For Cu3AsSe4 (I-42m), the question was at which shear strain between [100] and [001] its mean nearest-neighbour distance would equal 2.422 Å, within 0.001 Å. It was answered with MACE-MPA-0 calculations run in MACE 0.3.16. Only 0, +1.8, +3.6 and +5.4 % were available as settings for the runs.

A first run was made at +5.4 %, giving 2.407 Å. The value from the first run, made at the edge of the available settings, was too low. This left settings on one side only. +3.6 % came next and gave 2.412 Å. From the last two runs, a linear estimate placed the target near 0.0 %. The closest setting that could be used was 0 %, where the value was 2.422 Å. That value was close enough to 2.422 Å, and the search stopped there, having taken three runs.